# Progress on a search of lead vacancies by defect formation energy

We are looking for a crystal among 11 lead vacancies whose defect formation energy is 2.218 eV, to within 0.060 eV. Each candidate is calculated with PBEsol in Quantum ESPRESSO, one after the other. Below are the values of outward shift of the neighbours for all candidates, as obtained in earlier calculations.

| candidate | crystal structure | defect | mean outward shift of neighbours (Å) |
|---|---|---|---|
| Pb5TeS4 | I4/m | Pb vacancy (next to 4 S and 2 Te), cell of 29 atoms | 0.028 |
| Pb5SeS4 | R-3m | Pb vacancy (site 1 of 3), cell of 29 atoms | 0.082 |
| SrCa6Pb | P4/mmm | Pb vacancy, cell of 31 atoms | 0.102 |
| Mg5Pb | R32 | Pb vacancy, cell of 23 atoms | -0.072 |
| Pb3TeSe2 | P2/m | Pb vacancy (site 4 of 4), cell of 23 atoms | 0.040 |
| ZrTi2Pb3O9 | P4mm | Pb vacancy (site 3 of 3), cell of 29 atoms | 0.045 |
| Pb3SeS2 | P-3m1 | Pb vacancy (next to 3 S and 3 Se), cell of 23 atoms | 0.079 |
| Au2Pb | I4_1/amd | Pb vacancy, −0.8% biaxial strain in the (001) plane, cell of 23 atoms | -0.067 |
| Sn2PbTe2Se | P3m1 | Pb vacancy, cell of 23 atoms | 0.052 |
| SnPbTeS | R3m | Pb vacancy, cell of 27 atoms | 0.081 |
| Pb2SeS | R-3m | Pb vacancy, cell of 27 atoms | 0.119 |

Earlier results for lead vacancies show that those with a larger outward shift of the neighbours mostly have a higher defect formation energy. We use this to guide the choice of candidates.

A first run for the Pb vacancy in Pb5TeS4 yields 1.827 eV. This falls short of the target. A candidate with a larger outward shift of the neighbours is needed, and the Pb vacancy in Sn2PbTe2Se, with an outward shift of the neighbours of 0.052 Å, gives 1.193 eV. The result for the Pb vacancy in Sn2PbTe2Se moved away from the target, against the rule of thumb, so the outward shift of the neighbours is not all that counts. Since the value is too low, we picked the Pb vacancy in SrCa6Pb, which has a larger outward shift of the neighbours of 0.102 Å. The result is 2.598 eV. The last two results define a straight line that reaches the target at an outward shift of the neighbours of about 0.088 Å. Among those left, the Pb vacancy in Pb5SeS4 is closest (0.082 Å), and its result is 2.218 eV. With this value inside the tolerance, the search is complete and this crystal is the answer.